**Picking a crystal from crystals that contain zirconium by its Fermi velocity**

Which of 11 crystals that contain zirconium had a Fermi velocity of 3.570 ×10⁵ m/s, within 0.200 ×10⁵ m/s? To find out, we calculated the Fermi velocity of one candidate at a time, using r2SCAN in VASP 6.6.1.

Earlier calculations had given us the volume per atom for each candidate. The table below lists them.

```
candidate,volume per atom (Å³)
ScZr3 (Cu3Au type),23.468
ZrCuHg2 (F-43m),18.735
MgZr3 (Cu3Au type),22.452
ZrTaN2 (P-3m1),11.615
ZrAu (CsCl type),19.901
ZrNbSiGe (Pmmm),17.460
ZrNbC2 (P4/mmm),12.091
ZrTaSiC (R3m),15.036
ZrAl3 (Cu3Au type),17.009
ZrHf (CsCl type),22.474
ZrAl (P4/mmm),19.200
```

Among crystals that contain zirconium, a larger volume per atom had mostly gone together with a lower Fermi velocity in earlier results. This pattern helped us decide which candidate to try. We began with ZrTaSiC and obtained a Fermi velocity of 4.013 ×10⁵ m/s. Too high. We moved to a crystal with a larger volume per atom and chose ZrAl3, at 17.009 Å³. Its result was 7.558 ×10⁵ m/s. With ZrAl3 the value went the wrong way, even though the rule of thumb said otherwise. The volume per atom was clearly not the only factor. We kept searching. We were above the target. Following the rule of thumb, we tried ScZr3, whose volume per atom of 23.468 Å³ is larger. The result was 3.112 ×10⁵ m/s. We drew a straight line through the last two results. It reached the target at a volume per atom of about 22.803 Å³, so we took ZrHf, the closest remaining candidate at 22.474 Å³. It gave 3.659 ×10⁵ m/s. The value lay within the tolerance, so this crystal was the one, and the search was complete after four runs.